## Dependence of the band gap of Pt2SnS6 (P-31m) on biaxial strain in the (0001) plane

For Pt2SnS6 (P-31m), the biaxial strain in the (0001) plane is sought that gives a band gap of 0.851 eV, with a tolerance of 0.030 eV. All runs use PBE+D3(BJ) in GPAW. The protocol allows calculations at -2, -1, 0 and +2 % and at no intermediate or further settings.

First setting: -2 %. Result: 1.139 eV. The first run used an end setting of the range and its result was too high, so only settings on one side remain. The next is -1 %, which gives 1.003 eV. A straight line through the last two runs reaches the target at about +0.1 %. The nearest available setting is 0 %, which gives 0.847 eV. The result agrees with the target of 0.851 eV to within the tolerance, so the search is complete after three runs.